The search covers 12 crystals of two elements. The goal is a volume per atom of 14.7 Å³, within 0.7 Å³. One by one, candidates get a MACE-MPA-0 calculation in MACE. Here are the candidates with their mean atomic mass, which is already known.

```
candidate   structure  mean atomic mass (u)
TiZn        CsCl type                  56.6
MoH          P4_2/mmc                  48.5
Ta2S5            Pmm2                  74.6
Zr3C           P6_322                  71.4
CaSb2            Cmcm                  94.5
GeTe        rock salt                 100.1
WC          NiAs type                  97.9
MnNi3            Pmmm                  57.8
CdTe           P6_422                 120.0
Al2Cu        I4_1/amd                  39.2
Hf3Ta2           P3m1                 179.5
Ag3Sn      Cu3Au type                 110.6
```

The choice follows a trend seen in earlier results for crystals of two elements. In these crystals, the volume per atom mostly rises with the mean atomic mass. A higher mean atomic mass usually means a larger volume per atom. For Ta2S5, the first candidate, the volume per atom is 22.6 Å³. The result is above the target. We turn to a crystal with a lower mean atomic mass: Al2Cu, at 39.2 u. Its result is 15.1 Å³. That matches the target of 14.7 Å³. The search ends here, after two runs.